Among 11 crystals that contain nickel, we searched for one with a transverse speed of sound of 2.752 km/s, within 0.030 km/s, calculating the transverse speed of sound with PET-OMat-S in UPET for one candidate at a time. For all candidates, the mean atomic mass was available beforehand and is listed below.

```
candidate,structure,mean atomic mass (u)
NbAl2Ni,I-4m2,51.39
CoNi2PtGe4,Pm,82.74
AlNi,R-3m,42.84
MnCoNi2,C2/m,57.81
Al5CoNi,R3m,36.08
Ni2CuPt,P3m1,94.00
CoNiSn8,C222,106.73
Mn9Ni2Pt,P4/mmm,67.24
MnFeNi4Pt2,Pmm2,91.96
Ni3Ge,Cu3Au type,62.18
MnCoNi2Pd2Pt2,Pmmm,104.28
```

Among crystals that contain nickel, a higher mean atomic mass had mostly gone with a lower transverse speed of sound in earlier results, and this was used to select the next candidate.

1. The search started with MnCoNi2Pd2Pt2 and obtained 2.500 km/s.
2. As the result was too low, MnFeNi4Pt2 followed, with a lower mean atomic mass of 91.96 u. It gave 2.738 km/s.

This crystal was accordingly the one sought, and no further candidates were examined after two runs.